**Finding a crystal with a set ionisation energy among films that contain nitrogen**

The question is which of 14 films that contain nitrogen has an ionisation energy of 4.663 eV, within 0.100 eV. The ionisation energy is calculated with PBEsol in GPAW, one candidate at a time. Input data: the band gap of each candidate, from earlier calculations.

| candidate | crystal structure | film | band gap (eV) |
|---|---|---|---|
| BaHfN2(11-20) | R3m | 3.6 Å | 1.022 |
| YIn2N3(010) | Immm | 9.6 Å | 0.462 |
| AlIn5N6(10-10) | P31m | 10.4 Å | 0.616 |
| NaNO2(100) | Imm2 | 3.5 Å | 2.841 |
| Ca2HN(10-10) | P-3m1 | 15.0 Å | 0.625 |
| CsCNO(100) | Pnma | 3.9 Å | 4.558 |
| ScAl2InN4(11-20) | P3m1 | 5.0 Å | 1.072 |
| Ga2In2SbAsN2(11-20) | – | 7 Å, Sb at the surface | 0.180 |
| YSc2In2N5(010) | Immm | 7.0 Å | 0.781 |
| Ta3N5(001) | – | 10 Å, Ta at the surface | 1.153 |
| TaNO(001) | C2/m | 19.2 Å | 1.645 |
| ZrCdN2(10-10) | R-3m | 3.8 Å | 0.186 |
| Al3AsN2(11-20) | P3m1 | 4.9 Å | 0.402 |
| Sc5AlN6(10-10) | P31m | 5.4 Å | 0.979 |

Earlier results cover films that contain nitrogen. Within this group, the ionisation energy is mostly higher when the band gap is larger. This trend guides the next choice.

1. The first calculation is for YIn2N3(010). The result is 4.105 eV.
2. The last result is too low. A crystal with a larger band gap is next. This is BaHfN2(11-20), with a band gap of 1.022 eV. It gives 3.222 eV.
3. The result for BaHfN2(11-20) moved away from the target. This goes against the rule of thumb. The band gap is not all that counts. Since the value is too low, NaNO2(100) follows. Its band gap of 2.841 eV is larger. The calculation gives 5.750 eV.
4. A straight line through the last two results puts the target at a band gap of about 2.059 eV. Among those left, TaNO(001) comes nearest, at 1.645 eV. It gives 6.098 eV.
5. The step to TaNO(001) went the wrong way. The band gap is therefore not the only factor. Since the value is too high, ScAl2InN4(11-20) follows. Its band gap of 1.072 eV is smaller. The calculation gives 4.693 eV.

Its value meets the target of 4.663 eV within the tolerance. The search stops with this crystal.